We look for a crystal with a net spin moment per atom of 0.40 μB, within 0.05 μB. There are 17 crystals that contain manganese to choose from. Each candidate is calculated on its own, with r2SCAN in the unnamed code. We did not relax the structures with the same method. The relaxation was done before, with PBEsol.

Here is the density of states near the Fermi level for each candidate, taken from earlier calculations.

```
candidate          DOS within 0.2 eV of the Fermi level (states/eV per atom)
NbMnSi2 (P2_1)                                                          0.43
NbMnSn2 (P2_1)                                                          0.59
SmMn2Si2 (I4/mmm)                                                       1.32
MnCoNi6 (R-3m)                                                          1.07
Y2Mn2AlSb (Amm2)                                                        0.51
NaMnP (P4/nmm)                                                          0.61
Mn2Fe3 (Fmmm)                                                           0.92
ScMnCo (Imma)                                                           0.80
Mn3Ga (Fm-3m)                                                           0.45
BaMn2P2 (I4/mmm)                                                        0.51
Mn2GaCo4Si (R-3m)                                                       0.38
MnCuF4 (Cmmm)                                                           0.33
MnFeNi6 (Fm-3m)                                                         0.45
Mn2GaCo4Pb (R-3m)                                                       0.56
MnCdBi2 (P4/nmm)                                                        0.64
MnNiB2P2 (Pm)                                                           0.23
MnCoSeC (Pmn2_1)                                                        0.38
```

For crystals that contain manganese, earlier results show that a higher density of states near the Fermi level mostly goes with a larger net spin moment per atom. We use this to pick the next candidate. The first candidate is MnCdBi2. The calculation gives 0.94 μB. Too high. We move to a lower density of states near the Fermi level and choose MnCuF4, whose density of states near the Fermi level is 0.33 states/eV per atom. The result is 0.67 μB. This is too high. So we pick a crystal with a lower density of states near the Fermi level: MnNiB2P2, with 0.23 states/eV per atom. It gives 0.40 μB. This matches the target of 0.40 μB. The search ends here.